## Strain along [11-20] under uniaxial stress as a control on the minimum direct gap of AlGa3O6 (R3)

At which strain along [11-20] under uniaxial stress does the minimum direct gap of AlGa3O6 (R3) come to 3.31 eV, within 0.02 eV? We answer this with PBEsol calculations in Quantum ESPRESSO 7.5. Runs are available at 0, +1.2, +2.4 and +3.6 % and at no other setting.

A first calculation at 0 % gives 3.50 eV. With the first run at an end setting already too high, the search continues in the one direction left open. It tries +1.2 % and obtains 3.42 eV. A straight line through the two latest points meets the target near +2.8 %. At +2.4 %, the closest available setting, we obtain 3.32 eV. That meets the target of 3.31 eV within the tolerance, and the search stops after three runs.